Exercise: find the biaxial strain in the (001) plane for which the volume per atom of ZnCd2HgSe4 (Cm) equals 28.030 Å³ to within 0.050 Å³. We use PBE, as implemented in the unnamed code. The calculations are limited to the settings -2, -1, 0, +1 and +2 %.

The first run is at 0 %. It gives 28.285 Å³. We have a value that is too high. It is known that stretching a crystal usually gives it more volume. That points the search toward −1 %. With −1 % we obtain 28.041 Å³. This is within the tolerance. The search ends here.